**Finding the biaxial strain in the (0001) plane that gives Zn2HgTe2Se (P3m1) a chosen density**

For Zn2HgTe2Se (P3m1), we search for the biaxial strain in the (0001) plane that gives a density of 6.75 g/cm³, within 0.02 g/cm³, using Stillinger-Weber as implemented in LAMMPS. We compute this quantity only at -3.6, -2.4, -1.2 and 0 %.

The first run, at -2.4 %, gives 6.78 g/cm³. Because stretching a crystal usually lowers its density and the present value is too high, we choose -1.2 % as the next setting. It gives 6.69 g/cm³. Between -2.4 % and -1.2 %, two adjacent settings, the result passes through the target of 6.75 g/cm³ without either run landing within the tolerance. The better of the two is -2.4 %, at 6.78 g/cm³. A linear estimate puts the crossing at roughly -2.0 %.